For ZrHfN2 (P-6m2), we searched for the strain along [0001] under uniaxial stress that brings the density to 10.409 g/cm³, allowing a deviation of 0.010 g/cm³, using PET-MAD-S 1.6 as implemented in UPET 0.3.1. Runs are available at 0, +1.2, +2.4 and +3.6 % and at no other settings.

A first run at 0 % returns 10.500 g/cm³.

The value so far is too high. Since stretching a crystal usually lowers its density, the next run moved to +2.4 %, which gave 10.334 g/cm³.

Following a straight line through the two most recent runs, we expect the target around +1.3 %. At +1.2 %, the nearest available setting, we obtain 10.416 g/cm³.

This is close enough to 10.409 g/cm³ to satisfy the tolerance, and the search stops at this point.

The table below lists all of the runs described above, in the order in which they were carried out.

| strain (%) | density (g/cm³) |
|---|---|
| 0 | 10.500 |
| 2.4 | 10.334 |
| 1.2 | 10.416 |